Which strain along [100] under uniaxial stress gives SiGeO4 (Cmmm) a uniaxial stress of 7.1 GPa, within 0.9 GPa? This is found by calculation, with MACE-MPA-0+D3(BJ) in MACE. The available settings are -2, -1, +1 and +2 %, and no others.

A first run is made at +1 %. It gives 4.6 GPa. So far the result is too low. It is known that more stretching needs more tensile stress. The search therefore moves to +2 %, which gives 8.9 GPa. The results for +1 % and +2 % lie on either side of 7.1 GPa. These are adjacent settings, so there is nothing left to try, and neither is within the tolerance. Of the two, +2 % comes closer with 8.9 GPa. Interpolating linearly gives about +1.6 % for the target.